### Searching among crystals of two elements for a chosen minimum direct gap

The aim of this search is to find which of 10 crystals of two elements has a minimum direct gap of 7.28 eV, within 0.20 eV. The minimum direct gap is calculated with PBE0@PBE in GPAW for one candidate at a time. Structural relaxation had been carried out with r2SCAN before the properties were calculated.

The following table gives the mean atomic mass of each candidate, which is known beforehand.

```
candidate  structure  mean atomic mass (u)
RbI        rock salt                 106.2
InI             Cmcm                 120.9
BaBr2           Pnma                  99.0
CaS2          I4/mmm                  34.7
ZnSe            P3m1                  72.2
SiO2           Fd-3m                  20.0
ZnF2          rutile                  34.5
SiGe            Pmm2                  50.4
Y2O3           P-3m1                  45.2
GaAs            R-3m                  72.3
```

For crystals of two elements, it is known from earlier results that the mean atomic mass and the minimum direct gap mostly move in opposite directions: those with a higher mean atomic mass tend to have a smaller minimum direct gap. This served as a guide in choosing.

Starting with GaAs, the calculated minimum direct gap is 1.75 eV.

Since the result lies below the target, the next candidate should have a lower mean atomic mass. This is SiO2, with 20.0 u, and its calculation gives 7.99 eV.

A linear estimate from the two most recent results places the target near a mean atomic mass of 26.0 u. Among the crystals left, ZnF2, with 34.5 u, is closest and yields 6.99 eV.

The search therefore ends here. Following the guiding rule and the values computed so far, a mean atomic mass between 20.0 u and 34.5 u would be expected for the crystal sought, although no untried candidate falls between these two values. The nearest result, against a target of 7.28 eV, was 6.99 eV for ZnF2.